# Screening crystals that contain tantalum for a target shear modulus

The task is to find a crystal with a shear modulus of 219.12 GPa among 10 crystals that contain tantalum. A result within 6.00 GPa counts. We run PET-OMat-S in UPET, one candidate at a time. We already know the formation energy of every candidate from earlier calculations. Here they are.

| candidate | structure | formation energy (eV/atom) |
|---|---|---|
| TaAl2Co | P4/mmm | −0.25 |
| ZrTaAlC | P-3m1 | −0.61 |
| TaRh6W | P4/mmm | −0.43 |
| TaNbV2N4 | Pmm2 | −1.17 |
| Ta2W4CN5 | P3m1 | −0.42 |
| TiTaSi2 | P4/mmm | −0.28 |
| Ta3Nb3AsP5 | Cm | −0.89 |
| Ta2GaFe3 | P6_3/mmc | −0.27 |
| TiTa5C3N3 | Imm2 | −0.76 |
| Ta3V2CrC6 | C2/m | −0.42 |

Among crystals that contain tantalum, a higher formation energy mostly goes with a lower shear modulus. This guides our choice.

1. Candidate one is TiTaSi2, with a result of 40.62 GPa.
2. To bring the value up, the next candidate has a lower formation energy: TaNbV2N4 (−1.17 eV/atom). The result is 223.71 GPa.

We have found the crystal we were looking for. The search is over.